I wanted to know at which pressure the minimum direct gap of GaInO3 (C2/m) would come to 2.6 eV, within 0.1 eV. This was worked out with r2SCAN calculations in the unnamed code. Calculations could be done only for the settings 0, 4, 8 and 16 GPa, and no values between or beyond these were available.

I started at 0 GPa, which gave 2.2 eV. Since the first run had been at the end of the available settings and its value was too low, the remaining candidates all lay on one side. Running 8 GPa next gave 2.4 eV. A straight line through the last two runs reached the target at about 16.0 GPa. The nearest available setting was 16 GPa, which gave 2.6 eV. The result was within the tolerance, and the search ended here after three runs.

The table below gives every run that was made, in the order in which it was done.

| pressure (GPa) | minimum direct gap (eV) |
|---|---|
| 0 | 2.2 |
| 8 | 2.4 |
| 16 | 2.6 |